Target volume per atom for Sc3AlN4 (Cmmm): a search over strain along [001] under uniaxial stress

The aim is to find the strain along [001] under uniaxial stress at which Sc3AlN4 (Cmmm) has a volume per atom of 10.493 Å³, to within 0.009 Å³. I use PBEsol in the unnamed code. The settings I can compute are limited to -1, 0, +1 and +2 %.

Starting at +1 %, I get 10.554 Å³. The value so far is too high. Since stretching a crystal usually gives it more volume, I moved to 0 %, which gives 10.492 Å³.

The value is close enough to 10.493 Å³, so I end the search after two runs. Between the runs, an interpolation puts the exact value of 10.493 Å³ at about +0.02 %.